# Finding the pressure that gives ZnCd2S3 (Imm2) a target maximum zone-centre phonon frequency without LO shift

Goal: the pressure at which ZnCd2S3 (Imm2) has a maximum zone-centre phonon frequency without LO shift of 341.49 cm⁻¹, within 2.00 cm⁻¹. Calculations with PBE in VASP. Only 0, 1.5, 3 and 6 GPa are available as settings.

Beginning at 0 GPa: 298.10 cm⁻¹.
Since the first run already sat at an end of the range and came out too low, the search can only move the other way. 3 GPa gives 321.20 cm⁻¹.
By a linear estimate the target lies at about 5.6 GPa. Next run at 6 GPa, the nearest setting: 341.67 cm⁻¹.
That meets the target of 341.49 cm⁻¹ within tolerance after three runs. Search complete.